The task is to find, among 11 crystals of three elements, one with a formation energy of -1.5271 eV/atom within 0.1000 eV/atom. Candidates are calculated one after another using SevenNet-0 in SevenNet 0.13.0. The table below lists the mean nearest-neighbour distance of every candidate, taken from earlier calculations.

```
candidate  structure  mean nearest-neighbour distance (Å)
B2SbAs          P3m1                                 2.14
TaVN2            P-6                                 2.04
TiAl3O6           R3                                 1.90
NiCu2Pt           Cm                                 2.54
Nb2CN          Fd-3m                                 2.22
Zr4CN3          R-3m                                 2.31
ZrHfO4       P-42_1m                                 2.10
Si3GeSn4          Pm                                 2.55
NiCu5Sn2        Pmm2                                 2.62
Fe2Rh2N       P4/mmm                                 2.10
NbGeO3          Amm2                                 1.93
```

Among crystals of three elements, a larger mean nearest-neighbour distance has mostly gone with a higher formation energy in earlier results. This helps us decide which candidate to try.

The search begins with NiCu5Sn2, for which the result is -0.0348 eV/atom.

To bring the value down, we pick a crystal with a smaller mean nearest-neighbour distance: Zr4CN3, at 2.31 Å. This gives -1.5206 eV/atom.

This is the crystal we were looking for, so the search stops here.